## Finding the strain along [100] under uniaxial stress that gives SiGe2Pb (Pmm2) a target uniaxial stress

At which strain along [100] under uniaxial stress does the uniaxial stress of SiGe2Pb (Pmm2) come to 0.7 GPa, within 0.1 GPa? To answer this, PBEsol calculations are run in GPAW at several settings. The set of settings for which runs can be carried out is fixed to -1.6, -0.8, +0.8 and +1.6 %.

The starting point is -1.6 %, and the result there is -1.3 GPa. The current result is too low. Since more stretching needs more tensile stress, the next setting is chosen on the side that corrects this, which is +0.8 %. It gives 0.7 GPa. With this result inside the tolerance, the workflow stops, having used two runs in total.